Among 16 crystals of space group P-6m2, we look for one whose volume per atom comes to 13.86 Å³ within 0.40 Å³, calculating the volume per atom with SevenNet-0+D3(BJ) in SevenNet for one candidate after another. The candidates are listed below together with their mean atomic mass, which is known already.

| candidate | mean atomic mass (u) |
|---|---|
| In2SeS | 85.2 |
| GaSe | 74.3 |
| Y4P2O3 | 51.7 |
| WMoS4 | 68.0 |
| Y2Te2O | 89.8 |
| KCdHCO3 | 30.4 |
| GaS | 50.9 |
| ScNbAs2 | 71.9 |
| InS | 73.4 |
| AlGaIn2Se6 | 80.0 |
| HfSiO4 | 45.1 |
| WMoSe4 | 99.3 |
| MoSeS | 69.0 |
| AlGaIn2S6 | 51.9 |
| GaInSe2 | 85.6 |
| GaInSeS | 73.9 |

Earlier results for crystals of space group P-6m2 show that those with a higher mean atomic mass mostly have a larger volume per atom as well, and this guides the choice among the candidates.

The search starts with GaS, and the result is 21.38 Å³. Being too high, this points towards a lower mean atomic mass. The candidate KCdHCO3, with a mean atomic mass of 30.4 u, gives 13.92 Å³. With this value inside the tolerance, the crystal in question has been found.